## Choosing the strain along [1-100] under uniaxial stress for a desired uniaxial stress in AuBiAsBr (R3m)

This section determines the strain along [1-100] under uniaxial stress for which AuBiAsBr (R3m) attains a uniaxial stress of −0.51 GPa, to within 0.05 GPa, using PBE+D3(BJ) calculations in VASP. Runs can be carried out only at -1.6, -0.8, +0.8 and +1.6 %, so the answer has to be found among these settings.

At −0.8 %, the first run gives a value of −0.31 GPa.
So far the value is too high. Since more stretching needs more tensile stress, the next setting should lie on the side that corrects this, and −1.6 % was chosen. It gave −0.52 GPa.
This is close enough to the target to end the search, which took two runs in total.
Between the runs, an interpolation places the exact value of −0.51 GPa at about −1.562 %.